Which of the crystals that contain nitrogen meets the band gap requirement

We calculate the band gap of 9 crystals that contain nitrogen one by one with PBE0@PBE in GPAW 26.7.0 until one lands within 0.1 eV of 2.8 eV. Before these runs, PBE relaxes each crystal structure. Each candidate's mean atomic mass is already known and appears below.

```
candidate  structure  mean atomic mass (u)
AlGaB2N4        P3m1                 21.79
CsLaNF           R3m                 76.21
YGa4InN6          Cm                 47.22
Y4AlInN6        Pmmn                 48.46
Si2PbN4           Pm                 45.63
AlGaIn2N4         Cm                 47.80
Al2GaInN4         Cm                 36.82
Ta3N5           Cmcm                 76.61
AlGa2N3           Cc                 34.74
```

For crystals that contain nitrogen, earlier results link a higher mean atomic mass to a smaller band gap in most cases, and the search follows this trend.

We start with YGa4InN6, which gives 3.1 eV. That is too high, so the next candidate has a higher mean atomic mass: Y4AlInN6, at 48.46 u. It gives 2.8 eV. That result matches the target within the tolerance, and this crystal is the one the search looks for.